I sought the biaxial strain in the (001) plane at which the density of CoPtIrRuSi8 (Pmm2) reaches 7.384 g/cm³ within 0.008 g/cm³, using r2SCAN calculations in the unnamed plane-wave code. Calculations can be carried out only at the following settings: -2.4, -1.2, 0, +1.2 and +2.4 %.

My first run used 0 % and gave a value of 7.360 g/cm³.

It is known that stretching a crystal usually lowers its density. As my value so far was too low, I moved to -2.4 %, where the calculation gave 7.401 g/cm³.

A linear estimate from the last two runs places the target near -1.4 %. I therefore ran at -1.2 %, the closest setting available, and obtained 7.381 g/cm³.

The result agrees with the target within the tolerance, and the search was complete after three runs.